# The pressure needed for a target lattice parameter a in Na3ScAs2 (Cmmm)

We want the pressure at which Na3ScAs2 (Cmmm) has a lattice parameter a of 8.52 Å, to within 0.02 Å. To find it we run r2SCAN in the unnamed plane-wave code at several settings. Only 0, 2, 4 and 8 GPa are available as settings for a run.

At 4 GPa the result is 8.24 Å. Our last value was too low, and since pressure usually shortens the lattice parameters, we know where to look next. The run at 2 GPa gives 8.36 Å.

A linear estimate from the last two runs points to about -0.7 GPa. We run at the closest available setting, 0 GPa, and get 8.52 Å. That meets the target of 8.52 Å within the tolerance, so no further runs are needed.